Screening of films with (10-10) faces for a chosen surface energy

Among 13 films with (10-10) faces, one with a surface energy of 1.35 J/m², within 0.09 J/m², was sought by calculating candidates in sequence with UPET and PET-OMat-S.

For each candidate, the mean nearest-neighbour distance was already available from earlier calculations. These values are as follows.

| candidate | crystal structure | film | mean nearest-neighbour distance (Å) |
|---|---|---|---|
| NbS(10-10) | NiAs type | 14.1 Å | 2.4936 |
| MgGaAu2(10-10) | P6_3/mmc | 7.6 Å | 2.6885 |
| Ce2ZrO6(10-10) | P-3m1 | 13.0 Å | 2.1641 |
| MoC(10-10) | NiAs type | 7.5 Å | 2.1301 |
| Mn3Ir(10-10) | P6_3/mmc | 4.4 Å | 2.3580 |
| Li3N(10-10) | P6/mmm | 12.5 Å | 2.0160 |
| Ta2NbC3(10-10) | P-3m1 | 11.0 Å | 2.1246 |
| Sr(10-10) | hcp | 3.6 Å | 4.2589 |
| AlSb(10-10) | wurtzite | 7.6 Å | 2.6470 |
| Pd6Si2Ge(10-10) | P-62m | 11.3 Å | 2.4332 |
| Pt2Si(10-10) | P-62m | 22.5 Å | 2.4225 |
| TaMoN2(10-10) | P-3m1 | 7.5 Å | 2.1281 |
| Mn2P(10-10) | P-62m | 10.4 Å | 2.3151 |

For films with (10-10) faces, earlier results indicate that the surface energy is mostly lower where the mean nearest-neighbour distance is larger. I chose the candidates accordingly. I began with NbS(10-10), which gave 0.79 J/m². To bring the value up, I chose Ta2NbC3(10-10), whose mean nearest-neighbour distance is smaller at 2.1246 Å. Its result was 3.05 J/m². A straight line through the last two results put the target at a mean nearest-neighbour distance of about 2.4022 Å. Of the remaining candidates, Pt2Si(10-10) came nearest (2.4225 Å) and gave 1.36 J/m². Its value matches the target of 1.35 J/m² within the tolerance, so this is the crystal I was looking for.